### Volume per atom of HfTi5N6 (C2/m) as a function of biaxial strain in the (010) plane

The aim was to find the biaxial strain in the (010) plane that brings the volume per atom of HfTi5N6 (C2/m) to 10.05 Å³, within 0.02 Å³. I calculated it with PET-MAD-S 1.6 in UPET 0.3.1. Only the settings -0.8, 0, +0.8 and +1.6 % are open to calculation here.

A first calculation at 0 % gives 9.93 Å³. The current value is too low. From physics, stretching a crystal usually gives it more volume. The next setting is therefore +0.8 %, and there the value is 10.04 Å³. This is within the tolerance, so I ended the search here.